We look for the biaxial strain in the (100) plane at which YTaO4 (P2/c) has a volume per atom of 12.18 Å³. A result within 0.02 Å³ of this counts as a match. All runs use AM05 in SIESTA. Before we look for an answer, keep in mind that calculations can only be run at a fixed set of settings, namely -1, -0.5, 0, +0.5 and +1 %.

As a starting point we choose 0 %, and the calculation gives 12.15 Å³. At this point the result is too low. Here a basic fact helps us: stretching a crystal usually gives it more volume. Following it, we choose +0.5 % for the next run and obtain 12.23 Å³. The search stops here with no match. A straight line between the results for 0 % and +0.5 % reaches 12.18 Å³ at about +0.19 %, but those two neighbouring settings are the nearest we can use, and neither result is within the tolerance. The closer one is 0 %, at 12.15 Å³.